We need the thickness of a film with (11-20) faces that brings the mean nearest-neighbour distance of CoPd (R-3m) to 2.5114 Å, within 0.0020 Å. Runs are made with PBE in Quantum ESPRESSO. Runs are possible at 5.4, 6.7, 8 and 9.4 Å only.

At 6.7 Å, the first calculation gives 2.5068 Å. That is too low. One run does not show which way to go, so a second run is made at 8 Å. It gives 2.5111 Å. Result accepted: 8 Å, with 2.5111 Å. Total: two runs.